The following question is considered: at which pressure is a lattice parameter c of 11.535 Å obtained for Ca2GeO4 (I4/mmm), within 0.020 Å? It is answered by calculations with PET-MAD-S 1.6 in UPET 0.3.1. The settings open to calculation are restricted to 0, 5, 10 and 15 GPa.

The search is begun at 15 GPa, where 11.422 Å is obtained.
Because the current result is too low and pressure usually shortens the lattice parameters, the search proceeds to 5 GPa. The value found there is 11.582 Å.
From a straight line through the two most recent results, the target is expected at about 7.9 GPa. At 10 GPa, the closest setting available, 11.498 Å is obtained.
Neither 5 GPa nor 10 GPa gives a result within the tolerance, even though these two neighbouring settings bracket the target of 11.535 Å. The closer of the two is 10 GPa, with 11.498 Å. By linear interpolation, the target would be met at about 7.8 GPa.

A summary of every run described so far is provided below, with the runs listed in the order in which they were made.

```
pressure (GPa)   c (Å)
15              11.422
5               11.582
10              11.498
```